Screening crystals of space group Pm-3m for a specified refractive index

Task: search 8 crystals of space group Pm-3m for a refractive index of 1.694 within 0.008, running PBEsol in VASP 6.6.1 for one candidate at a time. From earlier calculations, the candidates have the following values of band gap.

| candidate | band gap (eV) |
|---|---|
| Cs3KI4 | 3.75 |
| Cs3KCl4 | 4.69 |
| Cs3KBr4 | 4.16 |
| CsLi3F4 | 3.31 |
| CsK3Br4 | 4.00 |
| CsRb3F4 | 5.16 |
| RbK3H4 | 2.91 |
| Rb3AgCl4 | 1.81 |

Earlier results for crystals of space group Pm-3m show band gap and refractive index mostly moving in opposite directions: a larger band gap, a lower refractive index. The next candidate is chosen accordingly.

The search begins with CsRb3F4, giving 1.488. Since the value is too low, RbK3H4 follows, its band gap being smaller at 2.91 eV. It yields 1.696. Its value matches 1.694 within the tolerance, so this is the crystal looked for.